Question: what biaxial strain in the plane normal to [111] gives GaSb (zinc blende) a band gap of 0.41 eV, within 0.01 eV? The runs below use r2SCAN as implemented in the unnamed code. The settings I can compute are limited to 0, +0.42, +1.25, +1.67, +2.08 and +2.5 %.

At +2.08 %, the result is 0.14 eV. The value falls short of the target. With only one run I cannot tell which way to go, so I try +0.42 %, which gives 0.33 eV. Drawing a straight line through the last two results puts the target near -0.28 %. At 0 %, the nearest setting, I obtain 0.41 eV. This meets the target within the tolerance, which ends the search after three runs.

All runs from this brief appear below in the order in which they were made.

```
strain (%)  band gap (eV)
2.08                 0.14
0.42                 0.33
0                    0.41
```